### Search for a given effective hole mass in crystals of space group I4/m

Question: which of 13 crystals of space group I4/m has an effective hole mass of 2.26 mₑ, within 0.07 mₑ? The effective hole mass is calculated with r2SCAN in VASP 6.6.1, one candidate at a time.

From earlier calculations, the candidates have the following band gaps:

\begin{tabular}{lr}
\hline
candidate & band gap (eV) \\
\hline
BaZrO3 & 3.720 \\
YSc4N5 & 0.427 \\
Sc4GaN5 & 0.958 \\
Mg5TeSe4 & 2.061 \\
TiSnO3 & 1.508 \\
Sc4InN5 & 1.315 \\
Sc4AlN5 & 0.677 \\
Ba2WPbO6 & 2.356 \\
Al2TeSe4 & 1.706 \\
YIn4N5 & 0.925 \\
Ca5TeSe4 & 2.369 \\
In6TeSe2S12 & 1.761 \\
BaTiO3 & 2.916 \\
\hline
\end{tabular}

Among crystals of space group I4/m, those whose band gap is larger have mostly shown a larger effective hole mass in earlier results. The search uses this as a guide. First candidate: Mg5TeSe4, with an effective hole mass of 0.40 mₑ. To go up, the next choice is BaZrO3, whose band gap of 3.720 eV is larger. It gives 2.27 mₑ. This is the crystal that was wanted, and the search ends.